Using PBE in Quantum ESPRESSO 7.5, I compute the density of one candidate after another among 12 crystals that contain zirconium until one is at 5.183 g/cm³ to within 0.080 g/cm³. The table below gives the mean atomic mass of each candidate, which I already had.

| candidate | structure | mean atomic mass (u) |
|---|---|---|
| ZrPbSeO2 | P4/mmm | 81.88 |
| Ba2CaZrHf2O9 | Amm2 | 60.46 |
| MgZr2ZnO6 | R3 | 36.81 |
| Ba3ZrTi2O9 | Pmm2 | 49.53 |
| ZrTi3Nb2N6 | P3m1 | 42.06 |
| ZrGe | Pnma | 81.93 |
| ZrTaN2 | P4/mmm | 75.05 |
| Zr2TiAl | Heusler | 64.32 |
| ZrSi4GeN8 | Pm | 27.73 |
| ZrTiN2 | P2/m | 41.78 |
| Zr2CS | P6_3/mmc | 56.63 |
| Ba4Zr2TiNbO12 | I4/mmm | 53.23 |

Earlier results for crystals that contain zirconium show that those with a higher mean atomic mass mostly have a higher density. I use this to choose the next candidate.

I started with Zr2CS and got 6.072 g/cm³. Above target. Next candidate: ZrTi3Nb2N6, mean atomic mass 42.06 u, which is lower. It gives 6.695 g/cm³. With ZrTi3Nb2N6 the result got further from the target, so the mean atomic mass alone does not decide it. To bring the value down I chose ZrSi4GeN8, whose mean atomic mass of 27.73 u is lower. Its result is 3.828 g/cm³. By a straight line through the last two points, the target lies at a mean atomic mass of about 34.50 u. Of the candidates left, MgZr2ZnO6 is closest with 36.81 u. It gives 5.129 g/cm³. This is within tolerance, so the search ends here after four runs.